Which of 10 crystals that contain germanium has a minimum direct gap of 3.140 eV, within 0.100 eV? Candidates were calculated one after another with PBEsol in GPAW. Prior to these calculations, all structures were relaxed with LDA. The mean atomic mass of each candidate is already known and listed below.

| candidate | mean atomic mass (u) |
|---|---|
| GeSnO3 (Amm2) | 47.9 |
| SiGeO4 (Cmmm) | 27.5 |
| Mg2SiGeN4 (Pc) | 25.7 |
| Zr2GeO6 (Immm) | 39.0 |
| HfGeSn2O8 (Cmm2) | 51.4 |
| Mg2TiGeO6 (R3) | 26.5 |
| Si2GeO6 (C222) | 25.0 |
| KGe3P3 (Pmc2_1) | 50.0 |
| ZrTiGe2O6 (P4/mmm) | 38.0 |
| Hf2GeN4 (P2_1/m) | 69.4 |

For crystals that contain germanium, earlier results indicate that the minimum direct gap is mostly smaller where the mean atomic mass is higher. This served as a guide in the search.

Starting with Mg2SiGeN4, we obtain a minimum direct gap of 3.833 eV. Next, ZrTiGe2O6 was chosen for its higher mean atomic mass of 38.0 u, since the previous value was too high. It yields 1.420 eV. Following the linear estimate of about 29.2 u for the mean atomic mass, the next candidate was SiGeO4 (27.5 u), which yields 3.336 eV. With the results in hand and the search rule applied, the wanted crystal is expected to have a mean atomic mass between 27.5 u and 38.0 u. Among the candidates not yet tried, none lies in that range, and the search therefore ends here. The closest value was found for SiGeO4, namely 3.336 eV.